Tuning the band gap of Sn3N4 (P6_3/m) by means of the share of Sn replaced by Ge

For Sn3N4 (P6_3/m), we look for the share of Sn replaced by Ge giving a band gap of 0.274 eV, accepting results within 0.060 eV. The calculations use PBEsol in GPAW. The permitted settings are fixed at 0, 16.7, 66.7, 83.3 and 100 %, and no other values can be requested.

We start at 0 %, which gives 0.148 eV. With the first run at the limit of the range giving too low a value, the remaining settings all lie on one side of it. Of these, 66.7 % is taken next. The result is 1.108 eV.

The target lies between the results at 0 % and 66.7 %, so the next run is at 16.7 %, between the two. It gives 0.297 eV. The run at 16.7 % gives 0.297 eV, which is close enough to 0.274 eV. In total, three runs were needed. An interpolation between the runs puts the exact target of 0.274 eV at roughly 14.1 %.